Among 10 crystals with the Heusler structure that contain antimony, which one has a band gap of 1.18 eV (within 0.06 eV)? We compute candidates singly with r2SCAN in GPAW. For each candidate, the table gives the volume per atom known from earlier calculations.

| candidate | volume per atom (Å³) |
|---|---|
| CsNa2Sb | 32.86 |
| LiPd2Sb | 15.90 |
| KLi2Sb | 23.27 |
| Li2TlSb | 21.83 |
| NaLi2Sb | 19.81 |
| MnPd2Sb | 16.81 |
| CsLi2Sb | 28.45 |
| RbLi2Sb | 25.46 |
| Li2AgSb | 17.69 |
| Li2CuSb | 15.82 |

Among crystals with the Heusler structure that contain antimony, a larger volume per atom mostly goes with a larger band gap, according to earlier results. This guides our choice of candidates. The search begins with Li2TlSb and obtains 0.49 eV. The value lies below the target, so the next candidate has a larger volume per atom: CsLi2Sb at 28.45 Å³, giving 1.10 eV. That is too low, so we take a crystal with a larger volume per atom: CsNa2Sb, with 32.86 Å³. It gives 1.14 eV. This meets the target 1.18 eV, so this crystal is the one we look for. The search ends after three runs.